Which of 8 crystals that contain chromium has a Debye temperature of 335.34 K, within 20.00 K? We answer this by calculating one candidate at a time with PET-OMat-S in UPET. Earlier calculations already give the mean nearest-neighbour distance for every candidate. These values are collected in the following table.

```
candidate          mean nearest-neighbour distance (Å)
Eu2MnCrSb4 (Imm2)                                 2.99
HfCrN2 (P-3m1)                                    2.17
TiCrN2 (P4/mmm)                                   2.09
VCrN2 (Pmm2)                                      2.03
Ta3CrCN3 (Pm)                                     2.16
Hf4NbCrN6 (P-3m1)                                 2.20
CrCoO3 (R3c)                                      1.94
CrW2O9 (Cmmm)                                     1.91
```

Among crystals that contain chromium, a larger mean nearest-neighbour distance mostly goes with a lower Debye temperature, as earlier results show. We use this to choose which candidate to calculate.

1. The first calculation, for CrW2O9, gives 543.41 K.
2. That is too high, so a crystal with a larger mean nearest-neighbour distance is next: HfCrN2, with a mean nearest-neighbour distance of 2.17 Å. It gives 525.86 K.
3. Too high. The next candidate should have a larger mean nearest-neighbour distance, so we take Hf4NbCrN6, whose mean nearest-neighbour distance is 2.20 Å. Result: 496.47 K.
4. Since we are above the target, we move to a larger mean nearest-neighbour distance. Eu2MnCrSb4, at 2.99 Å, gives 217.06 K.

Here the search is closed with a negative result. The wanted crystal, aimed at 335.34 K, should have a mean nearest-neighbour distance from 2.20 Å to 2.99 Å, judging by the guiding rule and the data at hand. No untried candidate has a mean nearest-neighbour distance there. Of all four runs, the one closest to the goal gave 217.06 K for Eu2MnCrSb4.